Target density of states near the Fermi level in crystals that contain antimony

The task is to identify which of 8 crystals that contain antimony has a density of states near the Fermi level within 0.01 states/eV per atom of 0.38 states/eV per atom, calculating the density of states near the Fermi level with r2SCAN+rVV10 in VASP 6.6.1 for one candidate at a time. The geometries come from a prior relaxation with r2SCAN+D3(BJ).

The mean atomic mass of each candidate is known in advance:

| candidate | structure | mean atomic mass (u) |
|---|---|---|
| InB2SbN2 | P3m1 | 47.7 |
| AlBiSb2Te6 | R3m | 124.5 |
| VSbS4 | P2/m | 50.2 |
| GaBiSb2Te6 | R3m | 128.8 |
| VSb2S6 | R3 | 54.1 |
| SiGeSb2Cl2 | Pmm2 | 69.2 |
| In3SbTe6 | R3m | 123.2 |
| GaSbTe2Se | R3m | 105.1 |

Among crystals that contain antimony, a higher mean atomic mass has mostly gone with a lower density of states near the Fermi level in earlier results, and the search uses this as a guide.

1. The search begins with GaBiSb2Te6, which gives 0.12 states/eV per atom.
2. Below target, so the search moves to VSb2S6, with a lower mean atomic mass (54.1 u), and obtains 0.38 states/eV per atom.

With this result the crystal in question is found, after two runs.